## Choosing the biaxial strain in the (001) plane at which AlGa2P3 (I-4m2) attains a required maximum zone-centre phonon frequency without LO shift

We want the biaxial strain in the (001) plane at which AlGa2P3 (I-4m2) has a maximum zone-centre phonon frequency without LO shift of 423 cm⁻¹, within 1 cm⁻¹. To find it, runs are made with MACE-MPA-0 in MACE. A run may be requested at -1.5, -0.75, 0, +0.75 and +1.5 %, but not at any other setting.

The first run, at -1.5 %, gives 441 cm⁻¹. With the first setting already at the limit of the range and its result too high, every remaining candidate lies on one side. Next in line is -0.75 %, with a result of 435 cm⁻¹. A straight line through the last two runs reaches the target at about +0.75 %. The nearest available setting is +0.75 %, which gives 423 cm⁻¹. The value lies inside the tolerance, so the search finishes with three runs.